**Target volume per atom of Ge2PbC (P3m1) and the corresponding pressure**

The question is at which pressure the volume per atom of Ge2PbC (P3m1) comes to 18.62 Å³, within 0.07 Å³. It was answered by calculations with rev-vdW-DF2 using VASP. Only the values 0, 2, 4 and 6 GPa can be sampled in the calculations.

The search was begun at 0 GPa, where 19.58 Å³ was obtained. The result up to this point was too high. This, together with the fact that pressure lowers the volume per atom, led to 2 GPa being calculated next, and 19.07 Å³ was obtained. A straight line through the last two runs reaches the target at about 3.8 GPa. The nearest available setting, 4 GPa, gave 18.63 Å³. This result is within the tolerance, so the search was concluded.

The calculations described above are collected in the table that follows, in the order in which they were made.

```json
[
  {"pressure (GPa)": 0, "volume per atom (Å³)": 19.58},
  {"pressure (GPa)": 2, "volume per atom (Å³)": 19.07},
  {"pressure (GPa)": 4, "volume per atom (Å³)": 18.63}
]
```